Finding the strain along [001] under uniaxial stress that gives CrN (I4/mmm) a chosen volume per atom

The aim here is to find the strain along [001] under uniaxial stress that gives CrN (I4/mmm) a volume per atom of 8.373 Å³, within 0.009 Å³. All runs use PBEsol, in VASP. The available runs are limited to -1, 0, +1 and +2 %.

Starting at 0 %, the value is 8.441 Å³. The result so far is too high. Since stretching a crystal usually gives it more volume, the next setting is -1 %. It gives 8.379 Å³. That is within the tolerance, so no further run is needed.